The aim was to find the biaxial strain in the (100) plane at which the in-plane stress of CsTlP2S6 (Imm2) reached -0.443 GPa within 0.070 GPa. This was determined from PBEsol calculations in VASP. The grid of settings comprised -2.4, -1.2, +1.2 and +2.4 % only.

The initial setting was -2.4 %, giving -0.880 GPa. The result was too low. It is known that more stretching needs more tensile stress. The search therefore moved to +1.2 %, and this run gave 0.324 GPa. From the last two points, a linear estimate put the target at roughly -1.1 %. The closest setting, -1.2 %, was used next and gave -0.404 GPa. The value was within the tolerance, and the search was complete after three runs.